**Finding, among crystals that contain phosphorus, a crystal that meets a required band gap**

Which of 14 crystals that contain phosphorus has a band gap of 0.40 eV, within 0.10 eV? Calculations with B3LYP in VASP 6.6.1 answer this, one candidate at a time. The crystal structures used here had been relaxed beforehand with PBE. What is known in advance is the mean atomic mass of each candidate, set out below.

\begin{tabular}{lr}
\hline
candidate & mean atomic mass (u) \\
\hline
AlP (zinc blende) & 29 \\
Al5As2P3 (I-4m2) & 38 \\
K3PBr6 (Fm-3m) & 63 \\
Cs3PBr6 (Fm-3m) & 91 \\
Al3SbAsP (Imm2) & 51 \\
Al3As2P (P3m1) & 44 \\
Ga5In3SbAsP6 (Cm) & 67 \\
In8Sb3As3P2 (P3m1) & 98 \\
Tl3PBr6 (Fm-3m) & 112 \\
BPO4 (P3\_121) & 18 \\
Ga4In4Sb4AsP3 (P3m1) & 87 \\
Ga3InAs3P (Pmm2) & 72 \\
Ga3Sb2P (I-4m2) & 81 \\
Ga8Sb3As3P2 (P3m1) & 76 \\
\hline
\end{tabular}

Earlier results for crystals that contain phosphorus show that those with a higher mean atomic mass mostly have a smaller band gap. This guides the choice among the candidates. A first calculation, for Al3SbAsP, gives 2.33 eV. Since the result exceeds the target, we turn to a higher mean atomic mass and take Ga3InAs3P, with 72 u, which gives 1.24 eV. The last two results, read as a straight line, place the target at a mean atomic mass of about 88 u. This points to Ga4In4Sb4AsP3, the nearest of the remaining candidates at 87 u, which gives 0.70 eV. Taking the last two results as lying on a straight line, one expects the target near a mean atomic mass of 95 u. We therefore calculate In8Sb3As3P2, whose mean atomic mass of 98 u is the closest left, and obtain 0.35 eV. With this value inside the tolerance, the crystal in question has been found.